### The minimum direct gap of CdGeP2 (I-42d) as a function of biaxial strain in the (001) plane

The question addressed here is at which biaxial strain in the (001) plane the minimum direct gap of CdGeP2 (I-42d) equals 1.71 eV to within 0.02 eV. Calculations with TASK in GPAW are used to answer it. Before these calculations, all structures were relaxed with HSE06. The available runs are restricted to the settings 0, +1.5, +3 and +4.5 %.

The search starts at 0 %, where the result is 1.83 eV.

Because the initial run was made at the extreme setting and its value was too high, the search could continue in one direction only. At +1.5 % the value is 1.72 eV.

The result agrees with the target of 1.71 eV within the tolerance, so no further run is needed.